**Search over pressure for a target band gap in MgSiAs2 (I-42d)**

The question was at which pressure the band gap of MgSiAs2 (I-42d) reaches 0.94 eV, within 0.01 eV. We answered it with PBEsol calculations in VASP. Runs were only possible at 0, 0.5, 1 and 2 GPa.

At 0 GPa, the first calculation gave 1.06 eV. After the first run at the end of the range gave too high a value, the only settings left were on one side of it. We ran 1 GPa next. The result was 1.00 eV. A linear estimate from the last two runs gave about 2.00 GPa. At 2 GPa, the nearest available setting, the result was 0.94 eV. That result met the target of 0.94 eV, and no further runs were made.